The aim was to find which of 13 crystals that contain chlorine had a density of 6.7 g/cm³, within 0.1 g/cm³. The density was calculated for one candidate at a time with AM05 in Quantum ESPRESSO.

Each candidate's mean atomic mass was known beforehand, as listed here.

| candidate | structure | mean atomic mass (u) |
|---|---|---|
| Ba2PCl | R-3m | 85 |
| Hg3S2Cl2 | I2_13 | 105 |
| CsPbCl3 | cubic perovskite | 89 |
| K2TlBiCl6 | Fm-3m | 70 |
| BaClF | half-Heusler | 64 |
| CsGeCl3 | cubic perovskite | 62 |
| CsRbCl2 | P4/mmm | 72 |
| Cs2LiInCl6 | Fm-3m | 60 |
| Cs2LiYCl6 | Fm-3m | 57 |
| PbClF | half-Heusler | 87 |
| Cs2TlBiCl6 | Fm-3m | 89 |
| CsCl | CsCl type | 84 |
| LaClO | P4/nmm | 63 |

Among crystals that contain chlorine, a higher mean atomic mass mostly went with a higher density in earlier results, and the search made use of this.

The search began with BaClF, whose density came out as 4.0 g/cm³.

The result was below the target, and the next candidate was chosen with a higher mean atomic mass. This was Hg3S2Cl2 (105 u), which gave 6.6 g/cm³.

The search ended here, since this crystal was the one being looked for.